Adjustment of pressure to set the net spin moment per atom of TiTaO4 (Cmmm)

At what pressure does the net spin moment per atom of TiTaO4 (Cmmm) equal 0.06 μB to within 0.01 μB? This is determined by PBEsol calculations in VASP. The set of permitted settings is restricted to 0, 2.5, 5, 7.5 and 10 GPa.

At 0 GPa the calculation yields 0.10 μB. An extreme setting was used first and gave a value above the target. The search is thus confined to the settings on the opposite side, of which 5 GPa is taken next. It yields 0.06 μB. With this result the target of 0.06 μB is reached within the tolerance, and the search stops.